At which biaxial strain in the (100) plane does the volume per atom of ZrCu (Cmcm) reach 17.734 Å³, within 0.030 Å³? Calculations with rev-vdW-DF2 in CP2K 2026.2 answer this. Runs are possible only at -3, -1.5, 0, +1.5 and +3 %.

A first calculation at 0 % returns 17.519 Å³.

The value so far is too low. Since stretching a crystal usually gives it more volume, the next run moves to +3 %, which gives 17.911 Å³.

Following a straight line through the last two runs leads to about +1.6 %. At +1.5 %, nearest to that, the result is 17.723 Å³.

The target of 17.734 Å³ is met within the tolerance, and the search is complete after three runs.